# The Debye temperature of crystals that contain tin and the selection of a candidate

Which of 8 crystals that contain tin has a Debye temperature of 252 K, within 10 K, is settled here by calculating the candidates one after another with PBEsol in the unnamed code.

The table below lists the mean nearest-neighbour distance of each candidate, taken from earlier calculations.

| candidate | structure | mean nearest-neighbour distance (Å) |
|---|---|---|
| Ge3Sn | Fmm2 | 2.515 |
| AgSn3 | P-6m2 | 3.042 |
| KLaSn2O6 | P4/mmm | 2.183 |
| SnO2 | I4_1/amd | 2.063 |
| CdSn4S5 | I4 | 2.742 |
| ThSn3 | Cu3Au type | 3.314 |
| Sn3N4 | P31c | 2.030 |
| NaLaSn2O6 | P4/mmm | 2.174 |

For crystals that contain tin, earlier results indicate that a larger mean nearest-neighbour distance usually comes with a lower Debye temperature. The search uses this as a guide.

With AgSn3 as the first candidate, the result is 125 K. Since the value is too low, a crystal with a smaller mean nearest-neighbour distance is chosen next. This is CdSn4S5, with 2.742 Å, and it gives 249 K. Since the result is close enough to the target of 252 K, this is the crystal sought, found after two runs.